We're looking through 12 crystals of space group F-43m for a Fermi velocity of 5.4 ×10⁵ m/s, with a tolerance of 0.2 ×10⁵ m/s. The Fermi velocity of each candidate is calculated with PBEsol in the unnamed plane-wave code as we go. From earlier calculations we already know the volume per atom of each candidate:

\begin{tabular}{lr}
\hline
candidate & volume per atom (Å³) \\
\hline
Fe2CoSi & 10.6 \\
Fe2CoGe & 11.2 \\
LiInAuSn & 20.0 \\
Fe2CoSn & 12.8 \\
GaAgPtRu & 14.7 \\
MnCoRuSi & 11.7 \\
MnCoOsSi & 11.9 \\
MnInAgPd & 16.4 \\
Fe2CoPb & 13.5 \\
MnAlFePt & 12.7 \\
InFeAgPd & 15.9 \\
TiNbMo2 & 15.8 \\
\hline
\end{tabular}

We can lean on earlier results here. For crystals of space group F-43m, a larger volume per atom mostly comes with a higher Fermi velocity. First up is Fe2CoGe, at 3.8 ×10⁵ m/s. The result lies below the target. The next candidate therefore has a larger volume per atom, namely Fe2CoPb at 13.5 Å³, and gives 3.1 ×10⁵ m/s. Here the rule of thumb fails, since Fe2CoPb ends up further from the target, so something besides the volume per atom plays a part. Since the value falls short, we turn to MnInAgPd, with a larger volume per atom of 16.4 Å³. The result is 6.6 ×10⁵ m/s. If the change between the last two results were linear, the target would sit at a volume per atom of about 15.4 Å³. Among those left, TiNbMo2 is closest at 15.8 Å³. It gives 5.3 ×10⁵ m/s. So this is the crystal we were looking for.